Finding the biaxial strain in the (001) plane that gives Co (fcc) a chosen volume per atom

We want the biaxial strain in the (001) plane at which Co (fcc) has a volume per atom of 11.077 Å³. A deviation of up to 0.020 Å³ is acceptable. The calculations use PBE in GPAW. Runs are available only at -2.4, -1.2, 0, +1.2 and +2.4 %.

The starting point is -2.4 %. There the value is 10.754 Å³.

So far the value is too low. We know that stretching a crystal usually gives it more volume. The search therefore moves to -1.2 %. The result is 10.872 Å³.

Draw a straight line through the last two results. It meets the target near +0.9 %. We run the nearest setting, +1.2 %, and get 11.084 Å³.

This meets the target within the tolerance. The search took three runs.